At which pressure does the mean nearest-neighbour distance of Al4C3 (R-3m) come to 1.946 Å, within 0.002 Å? Calculations with PET-OMat-S in UPET answer this. Runs are available only at the following settings: 0, 2, 4 and 8 GPa.

A first run at 0 GPa yields 1.975 Å. Going to 2 GPa is the natural next step, because the value is too high and pressure usually brings the atoms closer together. The run at 2 GPa gives 1.967 Å. The last two runs, joined by a straight line, give an estimate of about 7.3 GPa. The next run therefore goes to 8 GPa, the nearest available setting, giving 1.945 Å. With 1.945 Å at 8 GPa, the target of 1.946 Å is met, after three runs in total.